Crystals of space group P-6m2: locating a crystal with a prescribed volume per atom

From 17 crystals of space group P-6m2, a crystal with a volume per atom of 9.441 Å³, within 0.700 Å³, was sought. Each candidate was calculated individually with LDA in SIESTA.

The mean atomic mass was already known for every candidate and is listed below.

```
candidate   mean atomic mass (u)
BeSiN2                        16
InNi6Sn                       73
GaTlSeS                       96
Ti3TaNb2C6                    49
CrMoS4                        46
Al5CuAu4                      99
MgSnTeSe                      87
Cu3SeS2                       56
MoSnSe4                       88
TaMo3Te8                     124
Zr3HfN4                       64
GaTe                          99
Zr2CN                         52
TaNb2CN2                      68
CaZnGeSb2                     84
InNiSn2                      103
TaNbC2                        74
```

Earlier results for crystals of space group P-6m2 had shown a tendency for those with a higher mean atomic mass to have a larger volume per atom as well, and the search made use of this.

The search began with MgSnTeSe, which gave 34.568 Å³.

The result was too high, so a crystal with a lower mean atomic mass was chosen next: BeSiN2, with a mean atomic mass of 16 u. It gave 9.224 Å³.

With this result, the crystal that was looked for had been found.